To find which of 12 crystals of space group P2/m reaches a shear modulus of 20 GPa within 5 GPa, the candidates are calculated one after another with the unnamed code at the PBE level. As a starting point, the volume per atom of every candidate is available from earlier calculations, and these values are given in the following table.

```
candidate,volume per atom (Å³)
HfSi3O8,9.2
Mg3ZnO4,9.8
Sr3Mg3N4,18.7
Mg3HgO4,11.2
Y4As3F3,23.5
NbMo5,16.1
HfW3O8,11.8
SiSn3O8,11.4
BaMgCd4Sb4,30.4
Sc5InN6,11.7
Mg3Zn3N4,12.4
Mg3CdO4,10.7
```

The choice of candidates was guided by earlier results for crystals of space group P2/m, in which a larger volume per atom is mostly accompanied by a lower shear modulus.

1. The first calculation, for Sc5InN6, returns 135 GPa.
2. Too high a result leads next to BaMgCd4Sb4, whose volume per atom of 30.4 Å³ is larger, and the calculation gives 12 GPa.
3. Since the target is undershot, the next candidate is Sr3Mg3N4, whose volume per atom is smaller at 18.7 Å³, and it returns 32 GPa.
4. Drawing a straight line through the two most recent results places the target at a volume per atom of roughly 25.7 Å³, which leads to Y4As3F3 (23.5 Å³) and a result of 22 GPa.

This crystal is therefore the one that was sought, and the search ended there.